The target is a density of 3.404 g/cm³ for BN (zinc blende), to within 0.006 g/cm³. The setting varied is strain along [110] under uniaxial stress, and each run uses PET-OMat-S in UPET. Runs exist for -2.4, -1.2, 0, +1.2 and +2.4 % only.

The first run, at 0 %, gives 3.466 g/cm³.

Given that stretching a crystal usually lowers its density, and that the present result is too high, the search continues with +1.2 %. The value there is 3.437 g/cm³.

The last two runs, joined by a straight line, point to roughly +2.6 %. +2.4 % is the closest setting available and yields 3.405 g/cm³.

The search is complete after three runs, since the result lies within the tolerance.